Finding a target ionisation energy among single layers

This section describes a search among 10 single layers for an ionisation energy of 8.365 eV, allowing 0.100 eV. Candidates are calculated one at a time with HSE06 in VASP. The geometries entering these calculations come from an earlier relaxation with PBEsol.

For each candidate, the band gap is already known from earlier calculations, and we list it below.

| candidate | band gap (eV) |
|---|---|
| BiAsTe2Se | 0.924 |
| TiPtSe2S2 | 0.795 |
| Sc2ZnSe4 | 1.776 |
| Bi2BrClO2 | 3.590 |
| CdNi2Cl6 | 4.310 |
| P2O3 | 5.412 |
| KF | 6.624 |
| GeC | 2.874 |
| LiBiBr4 | 3.317 |
| BiCl3 | 4.367 |

For single layers, earlier results indicate that the ionisation energy is mostly higher where the band gap is larger. The choice of candidates follows this trend.

We begin with Bi2BrClO2, whose ionisation energy comes out at 7.916 eV.

To raise the value, the next candidate is CdNi2Cl6, with a larger band gap, namely 4.310 eV. Its result is 8.203 eV.

The linear estimate from the last two results is a band gap of about 4.716 eV. Among the remaining crystals, BiCl3, with 4.367 eV, is nearest, and its value is 8.414 eV.

Since the result falls within the tolerance, the search ends with this crystal.